Using MACE at the MACE-MPA-0+D3(BJ) level, we looked for a crystal among 13 point defects in crystals that contain lanthanum whose defect formation energy is 6.6 eV, within 0.3 eV, one calculation at a time.

The outward shift of the neighbours of each candidate is already known from earlier calculations:

| candidate | crystal structure | defect | mean outward shift of neighbours (Å) |
|---|---|---|---|
| LaYAl2O6 | R32 | O vacancy (6-fold site), cell of 39 atoms | 0.1 |
| La4Se3O4 | Amm2 | La vacancy (site 1 of 3), cell of 32 atoms | 0.4 |
| La2SO2 | P-3m1 | La vacancy, cell of 29 atoms | 0.4 |
| LaScNb2O8 | I-4 | O vacancy (site 2 of 2), cell of 23 atoms | 0.0 |
| LaSc3N4 | Cmmm | Sc vacancy (site 2 of 2), cell of 31 atoms | 0.2 |
| LaYO3 | P3m1 | La vacancy, cell of 29 atoms | 0.3 |
| La3CuGeSe7 | P6_3 | Se vacancy (site 3 of 3), cell of 23 atoms | -0.4 |
| La2SeO2 | C2/m | O vacancy, +1% biaxial strain in the (10-10) plane, cell of 29 atoms | 0.1 |
| LaAlO3 | I4/mcm | Al-on-La antisite, cell of 40 atoms | -0.1 |
| LaTaO4 | Cmc2_1 | La vacancy, cell of 23 atoms | 0.1 |
| KLaTi2O6 | Amm2 | K vacancy, cell of 39 atoms | 0.0 |
| La3NbO7 | Cmcm | Nb vacancy, cell of 43 atoms | 0.2 |
| NaLaBiI | P4/mmm | I vacancy, cell of 31 atoms | 0.1 |

Earlier results for point defects in crystals that contain lanthanum suggest that the defect formation energy is mostly higher where the outward shift of the neighbours is larger, and the search uses this as a guide. For the Se vacancy in La3CuGeSe7, the first candidate, the defect formation energy is 1.8 eV. Since the value falls short, we chose the O vacancy in LaScNb2O8, with a larger outward shift of the neighbours of 0.0 Å, and obtained 5.1 eV. The value is too low, so the next candidate, the O vacancy in LaYAl2O6, has a larger outward shift of the neighbours (0.1 Å). It yields 6.5 eV. This crystal matches the target of 6.6 eV, and the search stops.